At what biaxial strain in the (001) plane does AlCl3 (C2/m) reach a volume per atom of 22.1 Å³, within 0.1 Å³? To find out, I run calculations with PBE+D3(BJ) in the unnamed plane-wave code. For reference, the settings that can be run are -2.4, -1.2, 0, +1.2 and +2.4 %. Values in between cannot be computed directly.

Starting at 0 %, the calculation gives 22.5 Å³.

So far the result is too high. It is known that stretching a crystal usually gives it more volume. That points to −1.2 % as the next setting, and it gives 22.0 Å³.

This lies within the tolerance of the target, so the search ends here.